Tuning the minimum direct gap of BaTiO3 (Amm2) through the strain along [010] under uniaxial stress

To find the strain along [010] under uniaxial stress at which BaTiO3 (Amm2) has a minimum direct gap of 2.82 eV, within 0.02 eV, a series of PBEsol calculations was run in VASP 6.6.1. Runs can be performed at 0, +1, +2 and +3 %, and at no settings in between.

The search begins at +2 %, with a result of 2.73 eV. The first value lies below the target, but with only one point the direction is unclear. A second run at +3 % gives 2.83 eV. The result lies within the tolerance, and the search is complete after two runs. Between the runs, the value would equal 2.82 eV exactly at roughly +2.90 %, by interpolation.